The task is to find the strain along [100] under uniaxial stress that brings the density of Hf2Ta3WC6 (C2) to 13.790 g/cm³ within 0.010 g/cm³. I use SevenNet-l3i5 in SevenNet 0.13.0 for each run. Runs are only possible at -2, -1, 0, +1 and +2 %.

A first run at 0 % yields 13.849 g/cm³.

The result is too high. I know that stretching a crystal usually lowers its density, so the next setting is +1 %. It gives 13.794 g/cm³. This is within the tolerance, so the search ends here after two runs.